From a set of 16 crystals of three elements, a crystal with a maximum zone-centre phonon frequency without LO shift of 146 cm⁻¹ (tolerance 20 cm⁻¹) is sought. The calculations are carried out with PBE in GPAW 26.7.0, for one candidate at a time. The following table lists the mean nearest-neighbour distance of the candidates, taken from previous calculations.

| candidate | structure | mean nearest-neighbour distance (Å) |
|---|---|---|
| CsMgCl3 | P6_3/mmc | 2.760 |
| NiPdBi2 | P-3m1 | 2.761 |
| NaAuTe | P4/nmm | 3.024 |
| Al2NiRh | P4/mmm | 2.543 |
| In4AsP3 | P-4m2 | 2.593 |
| Si2Ge3Sn | I-4m2 | 2.485 |
| Al2CoCu | Heusler | 2.531 |
| Ti2N2O | Cmc2_1 | 1.860 |
| SrMgSe2 | R-3m | 2.896 |
| TaCo2Ru | P4/mmm | 2.638 |
| FeNiSi2 | P2_1 | 2.320 |
| Al2CuRu | P4/mmm | 2.590 |
| ZnIn2Se4 | I-4 | 2.538 |
| ZrAlC2 | P4/mmm | 2.233 |
| Pb4Se3S | Pm-3m | 3.082 |
| Cs5RbBr6 | P2/m | 3.745 |

Previous results for crystals of three elements suggest that the maximum zone-centre phonon frequency without LO shift is mostly lower when the mean nearest-neighbour distance is larger, and the candidates are chosen accordingly.

1. The search begins with Pb4Se3S, for which the calculated maximum zone-centre phonon frequency without LO shift is 87 cm⁻¹.
2. Too low. The search turns to NaAuTe, whose mean nearest-neighbour distance of 3.024 Å is smaller, and finds 144 cm⁻¹.

The deviation from the target is within the tolerance, which identifies this crystal as the one sought.